The question is which strain along [100] under uniaxial stress brings the band gap of MgZn2O3 (C2/m) to 1.706 eV within 0.006 eV. I calculate this with PBEsol in FLEUR. I can give results for -0.8, 0, +0.8 and +1.6 % only, since these are the settings at which runs are possible.

At +1.6 %, the first result is 1.666 eV. The first run uses the setting at one end of the range and gives a value that is too low. Only settings on one side remain, so 0 % comes next. It gives 1.746 eV. The last two runs, joined by a straight line, point to about +0.80 %. I take +0.8 % as the nearest setting and obtain 1.706 eV. With this, the search is done. The result is within the tolerance, and it took three runs.